Screening point defects in crystals that contain aluminium for a given defect formation energy

Question: which of 11 point defects in crystals that contain aluminium reaches a defect formation energy of 8.960 eV, within 0.300 eV? Candidates are taken one by one and calculated with PBE in Quantum ESPRESSO 7.5.

The table below collects the outward shift of the neighbours for every candidate, as found in earlier calculations.

| candidate | crystal structure | defect | mean outward shift of neighbours (Å) |
|---|---|---|---|
| AlAs | zinc blende | Al vacancy, cell of 53 atoms | -0.081 |
| TiAl | WC type | Al vacancy, cell of 35 atoms | 0.014 |
| Al6NiRh2Ru3 | Immm | Ru vacancy (14-fold site), cell of 23 atoms | -0.017 |
| Sc3AlN4 | Pm-3m | N vacancy (next to 6 Sc), cell of 31 atoms | 0.060 |
| InAlN2 | Pmc2_1 | Al vacancy, cell of 31 atoms | 0.305 |
| Al6C3N2 | R-3m | Al vacancy (next to 1 C and 3 N), cell of 32 atoms | 0.147 |
| Al4CuRh | I422 | Cu vacancy, cell of 23 atoms | -0.039 |
| Al4CuRu | R-3m | Cu vacancy, cell of 23 atoms | -0.013 |
| ScAlGa2O6 | Cm | O vacancy (next to 1 Ga and 2 Sc), cell of 29 atoms | -0.186 |
| Al3AsP2 | P3m1 | P-on-Al antisite (next to 4 P), cell of 24 atoms | -0.001 |
| Y2ScAlN4 | P2/m | Y vacancy (site 1 of 2), cell of 31 atoms | 0.091 |

For point defects in crystals that contain aluminium, earlier results suggest that outward shift of the neighbours and defect formation energy rise together: a larger outward shift of the neighbours usually means a higher defect formation energy. This is how the candidates are chosen. First calculated: the Al vacancy in Al6C3N2, giving 5.367 eV. Below the target. Next is the Al vacancy in InAlN2, with an outward shift of the neighbours of 0.305 Å, which is larger. The calculation gives 8.879 eV. Since this lies within the tolerance, the search ends with this crystal.